Calculations with the unnamed code at the PBE level were carried out candidate by candidate to find which of 13 crystals of space group P4_2/mmc has a mean nearest-neighbour distance of 3.00 Å within 0.03 Å.

The following table lists the mean atomic mass, already known, for each of the candidates.

| candidate | mean atomic mass (u) |
|---|---|
| BaSrTiRuO6 | 47.0 |
| LiPbN | 76.0 |
| CsRbHgPdI6 | 128.7 |
| ZrCoAs | 75.0 |
| AgO | 61.9 |
| LiCuS | 34.2 |
| Ni2AuSn | 108.3 |
| LiO | 11.5 |
| CuO | 39.8 |
| LaNbAlPbO6 | 56.2 |
| NiO | 37.3 |
| CdO | 64.2 |
| FeO | 35.9 |

In earlier results for crystals of space group P4_2/mmc, crystals with a higher mean atomic mass mostly had a larger mean nearest-neighbour distance as well, which guides the selection here.

Calculated first, BaSrTiRuO6 has a mean nearest-neighbour distance of 2.14 Å.

Being too low, this led us to a candidate with a higher mean atomic mass, namely Ni2AuSn (108.3 u), for which the calculation gives 2.67 Å.

Since the result falls short of the target, we moved to a higher mean atomic mass and calculated CsRbHgPdI6 (128.7 u), obtaining 3.00 Å.

This matches the target of 3.00 Å within the tolerance, so this crystal is the one in question.